For Fe4Co5Ni (P4/mmm), the strain along [100] under uniaxial stress is varied until the volume per atom equals 10.822 Å³ within 0.004 Å³. All runs use PBEsol in VASP. Calculations are possible at -3, -1.5, 0, +1.5 and +3 % and at no other setting.

First, 0 % is tried, giving 10.845 Å³.

The value so far is too high. Since stretching a crystal usually gives it more volume, -3 % was run next. It gave 10.783 Å³.

The last two runs, joined by a straight line, point to about -1.1 %. At -1.5 %, the nearest available, 10.819 Å³ is obtained.

This result lies within the tolerance, so no further runs are needed. Total: three runs.